For TaNb5N6 (P-62m), we look for the biaxial strain in the (0001) plane giving a mean nearest-neighbour distance of 2.174 Å, accepting results within 0.001 Å. The calculations use PBEsol in Quantum ESPRESSO 7.5. No intermediate settings are available, as runs are limited to -1.6, -0.8, 0, +0.8 and +1.6 %.

We start at +0.8 %, which gives 2.192 Å.
Because stretching a crystal usually moves its atoms apart and the current value is too high, the workflow selects 0 % as the next setting. It returns 2.186 Å.
A linear estimate from the last two results puts the target at roughly -1.60 %, so the next run is at -1.6 %. It gives 2.174 Å.
As this falls within the tolerance, the search is complete after three runs.